### Selecting from crystals that contain aluminium by their effective hole masses

The target is an effective hole mass of 1.49 mₑ, with a tolerance of 0.09 mₑ, and the candidates are 14 crystals that contain aluminium. Their effective hole mass is calculated one by one with PBE in CP2K. All structures entering these calculations had previously been relaxed with LDA.

Earlier calculations give the band gap for each candidate, as shown in the following table.

| candidate | band gap (eV) |
|---|---|
| GaAlSb2 (Cm) | 0.387 |
| Al2Ga3As2P3 (R3m) | 1.304 |
| LuScAlN3 (Imm2) | 0.339 |
| LuYAl2O6 (I-42m) | 3.842 |
| AlGaIn4N6 (P3m1) | 0.398 |
| LaLuAl2O6 (I-42m) | 3.826 |
| AlInO3 (P6_3/mmc) | 2.527 |
| AlIn3O6 (R3) | 1.940 |
| YAlGaN3 (P3m1) | 0.960 |
| YScAlN3 (Imm2) | 0.485 |
| Al2Ga2In3P7 (R3m) | 1.059 |
| Al4GaInN6 (P3m1) | 1.629 |
| Al2Ga3InN6 (Cm) | 2.046 |
| LaScAlBiO6 (R3) | 2.853 |

Earlier results for crystals that contain aluminium indicate that a larger band gap mostly goes together with a larger effective hole mass. The choice of candidates was based on this. The first candidate is AlGaIn4N6, and its effective hole mass comes out as 0.18 mₑ. As this is below the target, the next candidate is Al2Ga3InN6, whose band gap of 2.046 eV is larger. Its calculation yields 0.63 mₑ. With the result too low, LaScAlBiO6 is chosen next for its larger band gap of 2.853 eV. It gives 3.62 mₑ. A linear estimate from the two most recent results places the target near a band gap of 2.278 eV. Among the crystals left, AlInO3, with 2.527 eV, is closest and yields 1.45 mₑ. This value meets the target within the tolerance, so this crystal is the one being looked for.